We want to find the biaxial strain in the (100) plane at which the mean nearest-neighbour distance of SiO2 (I4/mmm) reaches 1.6125 Å, within 0.0010 Å. To answer this, we run calculations with rigid-ion Morse in LAMMPS 22 Jul 2025. We can only run the calculations at -2, -1, 0, +1 and +2 %.

The search starts at 0 %, where the result is 1.6051 Å. So far the result is too low. We know that stretching a crystal usually moves its atoms apart. This points to +2 %, which yields 1.6150 Å. Since the results at 0 % and +2 % bracket the target, we choose +1 %, which lies between them, and obtain 1.6092 Å. The search ends here without a setting that works. Between +1 % and +2 % the result crosses 1.6125 Å, but both values fall outside the tolerance. Of the two, +2 % comes closest with 1.6150 Å. A straight line between them hits the target at roughly +1.6 %.

Here are all the runs described above, listed from first to last:

```
strain (%)  mean nearest-neighbour distance (Å)
0                                        1.6051
2                                        1.6150
1                                        1.6092
```